The aim is to find the pressure at which HfSnO4 (R-3m) has a band gap of 4.662 eV, to within 0.040 eV. Calculations use HSE06@PBE in GPAW. All structures had first been relaxed using PBEsol. The choice of setting is limited to 0, 5, 10, 15 and 20 GPa.

The search begins at 0 GPa, which gives 3.801 eV. The starting setting was at the edge of the range, and its value is too low. So the search can only move one way. Next is 10 GPa, with a result of 4.255 eV.

A linear estimate from the last two runs puts the target near 19.0 GPa. We run at 20 GPa, the closest setting, and get 4.657 eV. This value is within the tolerance of the target. The search took three runs in total.